**Selecting from crystals that contain selenium a crystal of given effective electron mass**

To identify, among 15 crystals that contain selenium, a crystal with an effective electron mass of 0.280 mₑ to within 0.020 mₑ, MS2 calculations in GPAW 26.7.0 are carried out for one candidate after another.

For each candidate the minimum direct gap has been computed before, and the results are set out here.

| candidate | minimum direct gap (eV) |
|---|---|
| ZnSe (wurtzite) | 1.7 |
| KLaSe2 (R-3m) | 2.9 |
| MgCdSe2 (P3m1) | 1.8 |
| CsAuSe (Cmcm) | 2.2 |
| ZnCdSeS (R3m) | 1.5 |
| MgZnSe2 (P3m1) | 2.1 |
| Al4SeC2S (I-4) | 1.8 |
| NbCu3Se4 (P-43m) | 1.9 |
| MgBeSe2 (P3m1) | 3.4 |
| ZnSe (zinc blende) | 1.7 |
| RbAuSe (Cmcm) | 2.3 |
| SrSe (rock salt) | 3.2 |
| AlGaAg2Se4 (I-4) | 1.1 |
| Cd2PbSe3 (I-4m2) | 1.2 |
| CaSe (rock salt) | 3.5 |

For crystals that contain selenium, previous results indicate that the effective electron mass tends to be larger when the minimum direct gap is larger. This tendency informs which candidate is tried.

First in line is NbCu3Se4, with a calculated effective electron mass of 1.085 mₑ. The next candidate, AlGaAg2Se4, has a smaller minimum direct gap, namely 1.1 eV, since the last result was too high. Its value is 0.126 mₑ. Of the candidates not yet calculated, Cd2PbSe3, with a minimum direct gap of 1.2 eV, lies nearest to the linear estimate of 1.2 eV. It gives 0.268 mₑ. The result agrees with the target of 0.280 mₑ to within the tolerance, so this crystal is the one required.